The question is at which strain along [110] under uniaxial stress the transverse strain of Ba2ZrTiO6 (P4/mmm) reaches -0.35 %, within 0.04 %. We answer it with MACE-MPA-0 calculations in MACE 0.3.16. The runs can only be carried out at the following settings: -1.5, -0.75, +0.75 and +1.5 %.

Run 1 is made at -1.5 %. Result: 0.39 %. Known from physics: a crystal that is stretched in one direction usually shrinks across it. With the current value too high, the search moves to +0.75 % and obtains -0.18 %.

Drawing a straight line through the last two results, we expect the target near +1.42 %. The closest setting we can use is +1.5 %. It gives -0.36 %. The target is reached within the tolerance after three runs, and the search is complete.